**Locating a chosen minimum direct gap among crystals of space group Cm that contain selenium**

The search concerns 13 crystals of space group Cm that contain selenium, and the goal is a minimum direct gap of 0.41 eV, within 0.05 eV. With r2SCAN+D3(BJ) in VASP 6.6.1, the candidates are calculated one at a time. Each candidate's mean atomic mass is known beforehand and appears in the table below.

| candidate | mean atomic mass (u) |
|---|---|
| Ga4TeSeS2 | 68.70 |
| In4Se3S | 91.03 |
| BiSbSe3 | 113.53 |
| ZrSn2Se3S3 | 73.53 |
| Ga8Te2Se3S3 | 71.63 |
| W4SeS7 | 86.56 |
| GeSnBi4Se8 | 118.50 |
| BiSb5Te7Se2 | 124.59 |
| In3Se2S | 89.08 |
| Nb2SeS3Br4 | 68.06 |
| Sb6Te4Se4S | 105.93 |
| GaIn5Te3Se3 | 105.29 |
| W4Se7S | 110.02 |

For crystals of space group Cm that contain selenium, earlier results link a higher mean atomic mass to a smaller minimum direct gap in most cases. The choice of the next candidate follows this rule. We begin with GeSnBi4Se8, which gives 0.18 eV. This is too low, so a crystal with a lower mean atomic mass comes next: W4Se7S, with 110.02 u. It gives 1.56 eV. The linear estimate from the last two results is a mean atomic mass of about 117.09 u. Closest to this among those left is BiSbSe3 at 113.53 u, giving 0.40 eV. Here the target of 0.41 eV is met, and the crystal in question has been found after three runs.